Finding the thickness of a hydrogen-capped film with (001) faces that gives Si (diamond) a chosen band gap

For Si (diamond) I look for the thickness of a hydrogen-capped film with (001) faces at which the band gap comes to 0.889 eV, within 0.050 eV, using PW91 calculations in GPAW 26.7.0. The geometries used here come from an earlier relaxation with PBEsol, which is a different method. My calculations are limited to the following settings: 5.4, 10.9, 16.3 and 21.7 Å.

I begin at 5.4 Å, which gives 2.016 eV. My first run used a setting at one end of the range, and the value came out too high. That leaves settings on one side only, so I try 10.9 Å next, which gives 1.196 eV. I have not gone far enough yet, although the direction is right. At 21.7 Å I get 0.809 eV. Since the results at 10.9 Å and 21.7 Å bracket the target, the next run is at 16.3 Å, between them. This gives 0.924 eV. That meets the target 0.889 eV within the tolerance, and I stop.